For Al2SiO5 (P-1), the goal is a volume per atom of 9.342 Å³ within 0.008 Å³, and the strain along [001] under uniaxial stress that gives it is sought through PET-MAD-S 1.6 calculations in UPET 0.3.1. Runs are possible at 0, +1, +2 and +3 % only, so the answer has to be one of these settings.

At 0 %, the first run yields 9.191 Å³.

With the value too low, the choice of the next setting follows from the fact that stretching a crystal usually gives it more volume. It is +1 %, with a result of 9.239 Å³.

According to a straight line through the two latest runs, the target should be met near +3.1 %. The nearest setting, +3 %, gives 9.342 Å³.

That result lies close enough to 9.342 Å³, so no further run is needed.